### The effective electron mass of crystals that contain zinc and the choice of a candidate

One at a time, candidates from 11 crystals that contain zinc are calculated with PBE in FLEUR until one shows an effective electron mass of 0.32 mₑ, within 0.01 mₑ. The crystal structures had been relaxed beforehand with PBEsol.

Earlier calculations give the minimum direct gap of each candidate, as listed below.

| candidate | minimum direct gap (eV) |
|---|---|
| ZnSiO3 (Pnma) | 3.828 |
| ZnHgS2 (P-4m2) | 0.587 |
| Zn3SeS2 (P3m1) | 1.621 |
| ZnO (zinc blende) | 0.710 |
| ZnHgS2 (P3m1) | 0.494 |
| Mg5Zn2O7 (C2/m) | 3.446 |
| Zn4SeS3 (P-43m) | 1.931 |
| ZnGeN2 (R-3m) | 1.109 |
| MgZnH2F2 (Cmmm) | 1.080 |
| Zn4PbS5 (R3m) | 1.309 |
| KZnF3 (cubic perovskite) | 5.700 |

Among crystals that contain zinc, a larger minimum direct gap has mostly gone together with a larger effective electron mass in earlier results, and the choice of candidates follows this trend.

For ZnHgS2 (P3m1), the first candidate, the calculated effective electron mass is 0.08 mₑ. Too low a result calls for a larger minimum direct gap. The choice falls on Zn4SeS3, whose minimum direct gap is 1.931 eV, and it gives 0.16 mₑ. To raise the value, a crystal with a larger minimum direct gap is needed. Mg5Zn2O7, with 3.446 eV, gives 0.31 mₑ. This crystal meets the target, and the search ends after three runs.